This search concerns MgZnO2 (P-6m2) and its band gap. The target is 1.41 eV, with a tolerance of 0.02 eV. The setting to vary is the biaxial strain in the (0001) plane, and the runs use PBE in FLEUR. The crystal structures had been relaxed beforehand with a different method, PBEsol. The available settings are limited to -3, -2, -1 and 0 %.

We begin with a run at -2 %. This gives 1.50 eV. The result is above the target. A single run gives no direction. So a second run follows at -3 %, and it gives 1.61 eV. The last two runs define a straight line. That line meets the target at about -1.2 %. The next run is at the nearest available setting, -1 %, and gives 1.40 eV. That meets the target of 1.41 eV. No further runs are needed.